This search covers 8 crystals that contain silicon. We seek a maximum atomic spin moment of 0.43 μB within 0.10 μB. Each candidate is calculated in turn with PBEsol+SOC in VASP. Structural relaxation was done separately, with PBEsol. The density of states near the Fermi level of the candidates, from earlier calculations, is listed below.

| candidate | structure | DOS within 0.2 eV of the Fermi level (states/eV per atom) |
|---|---|---|
| MnNiSi | P6_3/mmc | 0.599 |
| Fe2Ni2Pd5Si | P4/mmm | 1.075 |
| CeSi | Pnma | 3.399 |
| Co2ReSi | Heusler | 1.674 |
| FeCo3Si2 | C2/m | 0.914 |
| Fe2Si | P-3m1 | 0.586 |
| MnCo2Si | Heusler | 0.299 |
| Mn3Si | Pm-3n | 1.397 |

Earlier results for crystals that contain silicon show that a higher density of states near the Fermi level mostly goes with a smaller maximum atomic spin moment. This guides the choice.

1. The first candidate is Fe2Ni2Pd5Si. Its maximum atomic spin moment comes out at 2.93 μB.
2. Since the value is too high, we try CeSi. Its density of states near the Fermi level of 3.399 states/eV per atom is higher. The result is 0.38 μB.

This is the crystal sought. In total, two runs were made.